# Finding a crystal with a wanted density among crystals that contain oxygen

The question is which of 14 crystals that contain oxygen reaches a density of 7.09 g/cm³, with a tolerance of 0.20 g/cm³. HISS calculations in the unnamed plane-wave code test one candidate at a time.

The table gives the mean atomic mass, already known, for every candidate.

| candidate | mean atomic mass (u) |
|---|---|
| Y3GaO (Pm-3m) | 70 |
| ScVO4 (I4_1/amd) | 27 |
| LaAgO2 (R-3m) | 70 |
| La3YO6 (Cm) | 60 |
| HfVSn2O8 (Immm) | 50 |
| NbVO4 (Pmn2_1) | 35 |
| VPbO2 (R-3m) | 73 |
| YScO3 (Pnma) | 36 |
| Cd2SiO4 (I4/mmm) | 45 |
| ScGaO3 (R-3c) | 33 |
| TaAl2N3O (Immm) | 42 |
| LuGaO3 (R-3c) | 59 |
| SrCaGe2O6 (P4/mmm) | 37 |
| Li3AlGa2O6 (P-31m) | 24 |

Among crystals that contain oxygen, a higher mean atomic mass mostly goes with a higher density, according to earlier results. The choice of candidate follows this.

The first candidate is Li3AlGa2O6, and its density comes out as 4.55 g/cm³. The result is too low. Next is HfVSn2O8, whose mean atomic mass is higher at 50 u, and it gives 7.22 g/cm³. This crystal meets the target within the tolerance, which ends the search.